The question is which of 11 films that contain lead reaches an electron affinity of 2.7 eV within 0.1 eV. Each candidate gets its own HSE06 calculation in VASP 6.6.1. The crystal structures were relaxed beforehand with PBEsol, not with the method used here. For reference, here is the band gap of every candidate from earlier calculations.

```
candidate          crystal structure                     film  band gap (eV)
PbF2(001)                          –   8 Å, Pb at the surface          5.688
SnPb2TeSe2(010)                 Immm                   13.1 Å          0.730
SnPb2Te2Se(10-10)              P-3m1                   15.4 Å          0.759
Pb3TeSeS(100)                   I4mm                    8.7 Å          1.228
Sn2PbS3(11-20)                 P-3m1                    8.2 Å          1.437
CdPbS2(100)                   Pmn2_1                    7.7 Å          2.414
SnPb4TeSe4(11-20)                R3m                    6.5 Å          0.796
Pb5TeSe4(110)                   C2/m                    8.2 Å          1.440
Ba2PbSe3(001)                      –   9 Å, Ba at the surface          1.840
Sn2Pb3Te3Se2(010)               Imm2                    9.4 Å          0.782
Ge2Pb3Te5(11-20)                   –  11 Å, Ge at the surface          0.368
```

For films that contain lead, earlier results suggest that the electron affinity is mostly smaller when the band gap is larger. I pick the next candidate with this in mind. The first run, on Ge2Pb3Te5(11-20), gives 4.4 eV. That is too high, so I take a crystal with a larger band gap: CdPbS2(100), with 2.414 eV. It gives 3.3 eV. The result is too high. Next is PbF2(001), whose band gap is larger at 5.688 eV, and it gives 1.7 eV. The search did not reach 2.7 eV. Based on what I have computed and on the rule behind the search, the band gap should be somewhere between 2.414 eV and 5.688 eV. None of the untested candidates lies in that range. My closest result is 3.3 eV, which I obtained for CdPbS2(100).